### A crystal with a chosen maximum zone-centre phonon frequency without LO shift among crystals that contain cobalt

To identify which of 10 crystals that contain cobalt has a maximum zone-centre phonon frequency without LO shift of 380 cm⁻¹ within 7 cm⁻¹, we calculate the candidates one at a time with MACE-MPA-0 in MACE. The following table gives the mean atomic mass of each candidate, available before the search.

```json
[
  {"candidate": "CoCu3", "structure": "Cmcm", "mean atomic mass (u)": 62.39},
  {"candidate": "Al4CdCo", "structure": "Pmma", "mean atomic mass (u)": 46.55},
  {"candidate": "Fe5CoNi2B8", "structure": "Pm", "mean atomic mass (u)": 33.88},
  {"candidate": "Fe3CoPt", "structure": "P4mm", "mean atomic mass (u)": 84.31},
  {"candidate": "CoCu", "structure": "R-3m", "mean atomic mass (u)": 61.24},
  {"candidate": "Co2AgSn", "structure": "Pmm2", "mean atomic mass (u)": 86.11},
  {"candidate": "Fe14CoNi", "structure": "Cmmm", "mean atomic mass (u)": 56.22},
  {"candidate": "Al6Co2NiCuAg2", "structure": "Pmm2", "mean atomic mass (u)": 51.48},
  {"candidate": "Co2Cu3AgSn2", "structure": "Amm2", "mean atomic mass (u)": 81.72},
  {"candidate": "Co2P", "structure": "antifluorite", "mean atomic mass (u)": 49.61}
]
```

In earlier results for crystals that contain cobalt, the maximum zone-centre phonon frequency without LO shift is mostly lower where the mean atomic mass is higher. This guides which candidate we examine next. We start with Fe14CoNi, whose maximum zone-centre phonon frequency without LO shift comes out at 265 cm⁻¹. Since the result is too low, the next candidate has a lower mean atomic mass. For Al4CdCo (46.55 u), we obtain 375 cm⁻¹. This crystal meets the requirement, and no further candidates need checking.